The task is to find the strain along [11-20] under uniaxial stress at which ZrB2 (P6/mmm) has a volume per atom of 10.022 Å³, within 0.008 Å³. Calculations with PBEsol, run in the unnamed code, provide the answer. The available runs cover -0.8, 0, +0.8 and +1.6 % and nothing in between.

We start at 0 % and obtain 10.075 Å³. It is known that stretching a crystal usually gives it more volume. With the current value too high, the search moves to -0.8 % and obtains 10.020 Å³. The value meets the target of 10.022 Å³ within the tolerance. The search is complete after two runs.